# A target maximum zone-centre phonon frequency without LO shift among crystals of space group R3m that contain sulfur

We search 11 crystals of space group R3m that contain sulfur for one with a maximum zone-centre phonon frequency without LO shift of 221 cm⁻¹, within 10 cm⁻¹. One candidate at a time is calculated with PET-OMAD-S in UPET 0.3.1.

The following table shows each candidate with its known mean atomic mass.

| candidate | mean atomic mass (u) |
|---|---|
| Zn2Cd3Se2S3 | 72.2 |
| ZnAl4As4S | 50.5 |
| Hg2TeS | 140.2 |
| Hg4Te2SeS | 146.1 |
| ZnInPS | 60.8 |
| Zn3Be2TeS4 | 47.0 |
| Cd2Pb3Te2S3 | 119.8 |
| LiAlS2 | 24.5 |
| ZnAlPS | 38.8 |
| GeSnTeS | 87.8 |
| Mg4Te2SeS | 57.9 |

Earlier results for crystals of space group R3m that contain sulfur show that those with a higher mean atomic mass mostly have a lower maximum zone-centre phonon frequency without LO shift. This rule guides the choice of the next candidate.

First, ZnAl4As4S is calculated. The result is a maximum zone-centre phonon frequency without LO shift of 439 cm⁻¹. The result is above the target. The next choice is a crystal with a higher mean atomic mass: Cd2Pb3Te2S3, at 119.8 u. It gives 226 cm⁻¹. The value is within the tolerance. This crystal is therefore the one sought, and the search ends after two runs.